The aim is to find the share of Ge replaced by Sn at which the maximum zone-centre vibration frequency of CaGaGeH (P3m1) reaches 1188.00 cm⁻¹, within 3.00 cm⁻¹. This is determined by calculations with PET-OMAD-S in UPET. Calculations are available only at the following settings: 0, 33.3, 66.7 and 100 %.

At 100 %, the first run yields 1253.00 cm⁻¹.

The first run used the extreme setting at one end of the available range, and its value was already too high. Only settings on one side of it could therefore bring the value down, and the next run used 33.3 %, which gave 1217.24 cm⁻¹.

Not far enough yet, though in the right direction. At 0 %, further along, the result is 1189.60 cm⁻¹.

This meets the target: at 0 %, the value is 1189.60 cm⁻¹, found after three runs.